Task: among 15 point defects in crystals that contain aluminium, find one with a maximum gap near the Fermi level of 0.861 eV, within 0.090 eV. Each candidate is calculated separately with LDA in CP2K. Before starting, look at the distance to the site's neighbours of the candidates, which earlier calculations provide:

```
candidate    crystal structure                                         defect  mean distance to neighbours (Å)
Al2GaBP4                  Pmm2                     Ge-doped, cell of 32 atoms                             2.41
AlGaIn2O6                P-6m2                                        5.56% F                             2.07
Al2AsP                      Pm                     Te-doped, cell of 48 atoms                             2.64
AlAgTe2                  I-42d                     Cd-doped, cell of 32 atoms                             2.77
Al5AsP4                    R3m                      S-doped, cell of 30 atoms                             2.41
Al5InSb6                    Pm                     Se-doped, cell of 24 atoms                             2.60
AlInP2                   P-4m2                                         25% Ge                             2.53
Al2GaIn2Sb5                 Cm                                         25% Hg                             2.76
Al6SbAs4P                 C222                                         25% Te                             2.71
Sc3AlN4                   R-3m                                       16.7% Cd                             2.36
AlSe                     P-6m2                      S-doped, cell of 32 atoms                             2.32
MgZnAl4O8                F-43m                     Cl-doped, cell of 28 atoms                             2.36
Al2SbAs                  P-4m2                     Ge-doped, cell of 32 atoms                             2.45
Sc2Al2InN5                 R3m                                          20% O                             2.20
AlBN2                     C222  25% Si, +3% biaxial strain in the (110) plane                             1.78
```

In earlier results for point defects in crystals that contain aluminium, crystals with a larger distance to the site's neighbours mostly show a smaller maximum gap near the Fermi level. That is the rule used here to select candidates.

The search begins with S-doped Al5AsP4, whose maximum gap near the Fermi level is 1.200 eV.

Since the result is too high, we pick a crystal with a larger distance to the site's neighbours, namely AlInP2 with 25% Ge (2.53 Å), and get 0.242 eV.

Next, a linear estimate from the last two results gives a distance to the site's neighbours of about 2.45 Å, so Ge-doped Al2SbAs (2.45 Å) is calculated. It gives 0.776 eV.

This crystal matches the target of 0.861 eV within the tolerance, so it is the one we were looking for.